Here I determine the biaxial strain in the (100) plane at which In8Sb3As5 (Pm) reaches a volume per atom of 32.6 Å³, within 0.1 Å³, by calculation with PBE in VASP 6.6.1. I can only carry out calculations at -1.5, 0, +1.5 and +3 % and at no other setting.

My first calculation is at -1.5 %, and the result is 31.5 Å³. 0 % is the next setting I try, because the value is too low and stretching a crystal usually gives it more volume. It yields 32.2 Å³.

The straight line through the last two runs crosses the target at about +0.9 %. I therefore calculate at +1.5 %, the nearest setting, which yields 32.8 Å³. No setting meets the tolerance. 0 % and +1.5 % are neighbours and bracket the target of 32.6 Å³, yet both miss it. I take +1.5 % as the closest, with 32.8 Å³, and note that linear interpolation puts the target at about +1.0 %.